At what thickness of a film with (10-10) faces does the electron affinity of CdS (wurtzite) reach 3.088 eV, to within 0.040 eV? In this example we answer that question with PBE0@PBE calculations in GPAW 26.7.0. The crystal structures used here had already been relaxed with PBEsol, which is a different method. You cannot pick any setting you like, though. A run can be carried out at 3.6, 7.2, 10.7 and 14.3 Å only.

At 10.7 Å, the first run comes out at 3.877 eV.
That is too high, and a single run cannot tell us which way to go, so we make a second run at 7.2 Å. It gives 3.719 eV.
We are getting closer, but not yet there. Going further, to 3.6 Å, gives 3.100 eV.
This is within the tolerance, so the search ends here.